A sequence of runs with PBEsol in VASP 6.6.1 is carried out to identify the share of Te replaced by Se at which the volume per atom of CdHgTeS (P3m1) equals 28.750 Å³ within 0.100 Å³. The settings considered here are restricted to 0, 33.3, 66.7 and 100 %.

Starting at 100 %, the calculation gives 26.882 Å³. The first calculation used the setting at one end of the range and gave a value below the target. The search was accordingly restricted to the remaining side, where 66.7 % yielded 27.766 Å³.

A linear estimate from the last two runs places the target near 30 %. The closest setting available is 33.3 %, and it yields 28.708 Å³. The result is therefore sufficiently close to the target of 28.750 Å³, and no further runs were needed.